For In2Ni3PBr (R3m), I searched for the biaxial strain in the (0001) plane that sets its density to 7.089 g/cm³, within 0.020 g/cm³, using PET-OMat-S in UPET. I could only run the calculations at -2, -1, 0, +1 and +2 %, so the answer has to come from those settings.

My first run, at 0 %, gives 7.131 g/cm³. So far the value was too high. It is well established that stretching a crystal usually lowers its density, so the next setting to try was +1 %, and it gave 7.040 g/cm³. Neither 0 % nor +1 % comes close enough, even though these neighbouring settings bracket the target of 7.089 g/cm³. Of the two, 0 % gets nearer, with 7.131 g/cm³. Drawing a straight line between their results, I estimate the target would be reached at about +0.5 %.